The question is which of 11 crystals that contain silver has a c-axis Drude plasma energy of 1.71 eV, within 0.10 eV. Candidates were calculated one after another with PBEsol using the unnamed code. Values of the Fermi velocity, obtained in earlier calculations, are available for all candidates and are listed below.

\begin{tabular}{lrr}
\hline
candidate & structure & mean Fermi velocity (×10⁵ m/s) \\
\hline
AlNiAg & I4mm & 7.28 \\
TaNbAg2 & P4/mmm & 4.95 \\
Cu2AgSb & P-6m2 & 8.49 \\
Ag3Ir & P-6m2 & 4.87 \\
AgPt & WC type & 8.59 \\
InAg2Sn & P4/mmm & 11.25 \\
AgO & P4\_2/mmc & 3.60 \\
ZrAlCuAg & P4mm & 4.41 \\
TiIn2Ag & P3m1 & 2.67 \\
CuAgRhIr & P3m1 & 3.85 \\
AgW2 & CdI2 type & 4.49 \\
\hline
\end{tabular}

For crystals that contain silver, earlier results indicate that the c-axis Drude plasma energy is mostly higher where the Fermi velocity is higher. This was taken into account when the candidates were chosen.

The first candidate is ZrAlCuAg, whose c-axis Drude plasma energy was calculated as 5.10 eV.

The target having been exceeded, TiIn2Ag was chosen for its lower Fermi velocity of 2.67 ×10⁵ m/s. Its calculation gave 1.73 eV.

This crystal is thus the one that was looked for, and no further candidates were calculated.